The biaxial strain in the (11-20) plane required for a given mean nearest-neighbour distance of CuRh2N2Cl2 (R3m)

For CuRh2N2Cl2 (R3m), the biaxial strain in the (11-20) plane is sought at which the mean nearest-neighbour distance equals 2.064 Å, within 0.001 Å. Calculations with PET-OMAD-S, carried out in UPET 0.3.1, provide the answer. Calculations can be performed only at the following settings: 0, +0.75, +1.5 and +2.25 %.

A first calculation at 0 % yields 2.058 Å. The value obtained so far is too low. Since stretching a crystal usually moves its atoms apart, the next run is made at +0.75 %, which gives 2.064 Å. This result agrees with the target of 2.064 Å within the tolerance, and the search ends after two runs.